Finding a crystal with a given minimum direct gap among crystals that contain indium

Which of 9 crystals that contain indium has a minimum direct gap of 0.761 eV, within 0.060 eV? We calculate the minimum direct gap for one candidate at a time, with PBEsol in VASP 6.6.1. Earlier work gives us the mean nearest-neighbour distance for all candidates. The table collects them.

\begin{tabular}{lrr}
\hline
candidate & structure & mean nearest-neighbour distance (Å) \\
\hline
In3BiO6 & R3 & 2.1613 \\
LiInF4 & Pbcn & 2.0125 \\
Y2Sc2GaInN6 & C2 & 2.1991 \\
CsKInAgCl6 & P4/nmm & 2.7504 \\
Rb2InAgCl6 & Fm-3m & 2.7564 \\
YGaIn2O6 & P-6m2 & 2.0795 \\
In2CdSe4 & P-42m & 2.6128 \\
Sc2Al2InN5 & Immm & 2.1188 \\
Sc2GaInN4 & P2/m & 2.2110 \\
\hline
\end{tabular}

Earlier results for crystals that contain indium show that those with a larger mean nearest-neighbour distance mostly have a smaller minimum direct gap. We use this to guide the choice.

Sc2GaInN4 goes first. It gives 1.792 eV.

Above the target. Next comes In2CdSe4, with a larger mean nearest-neighbour distance of 2.6128 Å. It gives 0.882 eV.

We draw a straight line through the last two points. It predicts the target near a mean nearest-neighbour distance of 2.6662 Å. The closest remaining candidate is CsKInAgCl6 (2.7504 Å). Its result is 0.768 eV.

That matches the target of 0.761 eV, and we stop here after three runs.